**Locating a desired effective hole mass among crystals that contain nitrogen**

This search covered 11 crystals that contain nitrogen and sought an effective hole mass of 0.38 mₑ, within 0.02 mₑ. Each candidate was calculated individually with TASK using GPAW. The geometries were taken from an earlier relaxation with PBEsol. The following table lists the candidates together with their band gap, taken from earlier calculations.

| candidate | band gap (eV) |
|---|---|
| Sc2AlN3 (I4/mmm) | 1.04 |
| GaAl3N4 (Pm) | 4.98 |
| AlN (wurtzite) | 5.78 |
| Ca3SbN (Pm-3m) | 1.40 |
| MgSiSbN (P3m1) | 1.23 |
| PtAsN (P2_13) | 0.98 |
| Al5GaN6 (P3m1) | 4.95 |
| ScGaN2 (R-3m) | 2.26 |
| PtN2 (Pa-3) | 1.63 |
| ScGa2N3 (I-4m2) | 3.06 |
| Li3N (P6_3/mmc) | 2.58 |

The selection relied on a trend observed earlier for crystals that contain nitrogen: where the band gap was larger, the effective hole mass was mostly larger as well.

The first candidate was Li3N, with a calculated effective hole mass of 1.25 mₑ.

The result exceeded the target, so a candidate with a smaller band gap was calculated next. For PtAsN, with 0.98 eV, the result was 0.38 mₑ.

The search among crystals ended here, as this candidate matched the target within the tolerance.